Calculations with PBEsol in the unnamed code are used to find which of 9 crystals that contain niobium has a transverse speed of sound of 4.0 km/s to within 0.1 km/s, treating one candidate at a time. The volume per atom of each candidate is known from earlier calculations and is listed below.

| candidate | structure | volume per atom (Å³) |
|---|---|---|
| TaNbV2O10 | Pm | 12.918 |
| Nb5Cr4W | P4/mmm | 14.820 |
| Nb3Cu2 | I4/mmm | 15.300 |
| NbWMo2 | Cmmm | 15.890 |
| ZrNbC | R3m | 15.189 |
| HfNbN2 | Pmm2 | 11.154 |
| Nb3W5 | Im-3m | 16.271 |
| Ti2NbCN2 | P3m1 | 9.906 |
| Ta3Nb | P4/mmm | 17.647 |

The choice of the next candidate is guided by earlier results for crystals that contain niobium, in which a larger volume per atom is mostly accompanied by a lower transverse speed of sound. For Nb3W5, the first candidate, the result is 2.7 km/s. Because the result lies below the target, the choice falls on a crystal with a smaller volume per atom, namely TaNbV2O10 (12.918 Å³). The calculated value is 3.1 km/s. The result lies below the target. Moving to a smaller volume per atom, the next candidate is HfNbN2 (11.154 Å³), which gives 4.0 km/s. The crystal thus meets the target of 4.0 km/s, and the search concludes.